**Screening crystals of the Cu3Au type by heat capacity at 300 K**

Which of 11 crystals of the Cu3Au type has a heat capacity at 300 K of 23.17 J/(K·mol of atoms), to within 0.10 J/(K·mol of atoms)? We calculate the heat capacity at 300 K one candidate at a time with PBEsol in Quantum ESPRESSO 7.5. Each candidate's mean atomic mass is available in advance, as listed below.

```
candidate  mean atomic mass (u)
LaIn3                       121
La3Y                        126
NbIr3                       167
HfAl3                        65
CdAu3                       176
CuAu3                       164
TiIr3                       156
LaTl3                       188
Li3Ag                        32
ZrIr3                       167
HfIr3                       189
```

The choice is guided by a trend seen in earlier results for crystals of the Cu3Au type: a higher mean atomic mass mostly means a higher heat capacity at 300 K.

Our first choice is CuAu3, with a result of 25.47 J/(K·mol of atoms). Since the value is too high, we move to HfAl3, which has a lower mean atomic mass (65 u). The result is 23.17 J/(K·mol of atoms). So this is the crystal that matches the target of 23.17 J/(K·mol of atoms), and the search ends.